**Crystals that contain magnesium screened for a target effective hole mass**

Calculations with PBE+D3 in SIESTA are used to search 11 crystals that contain magnesium. The target is an effective hole mass of 1.3 mₑ, with a tolerance of 0.1 mₑ. One candidate is calculated at a time. The structures used here come from an earlier relaxation with PBEsol. Earlier calculations give the minimum direct gap for every candidate. The following table lists them.

<table>
<tr><th>candidate</th><th>structure</th><th>minimum direct gap (eV)</th></tr>
<tr><td>MgCd4Se4S</td><td>Imm2</td><td>1.103</td></tr>
<tr><td>MgZnHg2S4</td><td>P3m1</td><td>0.470</td></tr>
<tr><td>MgZn2CdO4</td><td>P3m1</td><td>0.637</td></tr>
<tr><td>MgHg4S5</td><td>I-4m2</td><td>0.305</td></tr>
<tr><td>Mg2SiSnN4</td><td>I-4</td><td>2.602</td></tr>
<tr><td>MgZn2Cd2Te5</td><td>Imm2</td><td>1.310</td></tr>
<tr><td>MgHg2PbS4</td><td>P3m1</td><td>0.787</td></tr>
<tr><td>MgZn4S5</td><td>R3m</td><td>2.584</td></tr>
<tr><td>Mg2SiGeN4</td><td>P2_1</td><td>3.682</td></tr>
<tr><td>MgZnO2</td><td>P3m1</td><td>1.766</td></tr>
<tr><td>MgZn3HgS5</td><td>R3m</td><td>1.208</td></tr>
</table>

The choice is guided by a trend. For crystals that contain magnesium, those with a larger minimum direct gap mostly show a larger effective hole mass.

We begin with MgHg2PbS4. The result is 0.3 mₑ.

This is too low. The next candidate should have a larger minimum direct gap. We take Mg2SiGeN4, with a minimum direct gap of 3.682 eV. It gives 1.6 mₑ.

On a linear estimate, the target corresponds to a minimum direct gap of about 3.014 eV. The nearest remaining candidate is Mg2SiSnN4, with a minimum direct gap of 2.602 eV. It yields 1.1 mₑ.

This search closes without a result after three runs. Its guiding rule and the values found so far point to a minimum direct gap above 2.602 eV and below 3.682 eV. No candidate left untried lies in that window. The best approach was 1.1 mₑ, for Mg2SiSnN4.